We search 13 crystals of two elements for a Fermi velocity of 2.5 ×10⁵ m/s, allowing 0.3 ×10⁵ m/s. The Fermi velocity of each candidate is computed separately with PBEsol in Quantum ESPRESSO 7.5.

Earlier calculations give the volume per atom of each candidate:

| candidate | volume per atom (Å³) |
|---|---|
| NiCu (NiAs type) | 10.7 |
| GaTe (rock salt) | 24.3 |
| TiW3 (Cmmm) | 15.6 |
| Re3Mo (Pmm2) | 14.8 |
| MgZn (Fd-3m) | 17.1 |
| MoGe2 (I4/mmm) | 14.9 |
| Nb2Mo (I4/mmm) | 16.6 |
| RhRu3 (R-3m) | 13.4 |
| CaN2 (I4/mmm) | 12.4 |
| Hg2F (CdI2 type) | 18.2 |
| YTe (WC type) | 28.3 |
| InP (WC type) | 21.0 |
| LiO (rock salt) | 8.0 |

Candidates are chosen using a trend seen in earlier results for crystals of two elements. Those with a larger volume per atom mostly show a higher Fermi velocity.

Starting with MgZn, we obtain 11.5 ×10⁵ m/s. This is too high, so the next candidate has a smaller volume per atom: NiCu, with 10.7 Å³. It gives 3.4 ×10⁵ m/s. Linear estimate from the last two results: a volume per atom of about 10.0 Å³. The nearest remaining candidate, LiO at 8.0 Å³, gives 2.5 ×10⁵ m/s. That meets the target of 2.5 ×10⁵ m/s within the tolerance. The search ends here, after three runs.